Searching crystals that contain phosphorus for a given band gap

Consider 16 crystals that contain phosphorus. Using TASK in GPAW, we calculate the band gap candidate by candidate until one reaches 2.320 eV within 0.050 eV. The calculations were done on structures relaxed beforehand with a separate method, PBE. We begin with the mean atomic mass, already known for each candidate and collected in the table.

```
candidate             mean atomic mass (u)
GaAlP2 (P-4m2)                          40
Ga4InP5 (Imm2)                          55
InP (wurtzite)                          73
GaP (zinc blende)                       50
GaP (wurtzite)                          50
AlP (zinc blende)                       29
ZnGeP2 (I-42d)                          50
ZrCoP (half-Heusler)                    60
GaInAsP (P-4m2)                         73
Ga4As3P (P3m1)                          67
Ga4As3P (P-43m)                         67
AlGaIn2As2P2 (Pm)                       67
Ga4P3F3 (C2)                            43
Zn2SiGeP4 (I-4)                         44
Ga2AsP (P-4m2)                          61
SrIn2SbP (P6_3mc)                       94
```

Earlier results for crystals that contain phosphorus show that mean atomic mass and band gap mostly move in opposite directions, so that a higher mean atomic mass tends to go with a smaller value of band gap. We use this to guide the choice among the candidates.

1. For Ga4As3P (P3m1), our first candidate, the result is 1.505 eV.
2. We are below the target and therefore move to a lower mean atomic mass. For Ga4P3F3, at 43 u, we find 1.873 eV.
3. Since the result is too low, we choose AlP, whose mean atomic mass of 29 u is lower. The calculation gives 2.522 eV.
4. A linear estimate from the last two points places the target at a mean atomic mass of roughly 33 u. We therefore take GaAlP2 (40 u), the nearest of those left, and obtain 2.353 eV.

The result meets the condition, so this is the crystal sought, found after four runs.